For Ti6Ga16Ni7 (Fm-3m), we look for the pressure at which the mean nearest-neighbour distance equals 2.483 Å within a tolerance of 0.002 Å. The answer is found by running PET-OMat-S calculations in UPET at several settings. Runs can be carried out at 0, 1.5, 3, 4.5 and 6 GPa and at no other settings.

At 0 GPa, the starting point, the calculation yields 2.492 Å. The result up to here was too high. Given that pressure usually brings the atoms closer together, the appropriate next setting was 3 GPa, and it gave 2.473 Å. A straight line through the last two runs reaches the target at about 1.4 GPa. The nearest available setting is 1.5 GPa, and the run there gives 2.482 Å. The result falls within the tolerance around the target 2.483 Å, which ended the search after three runs.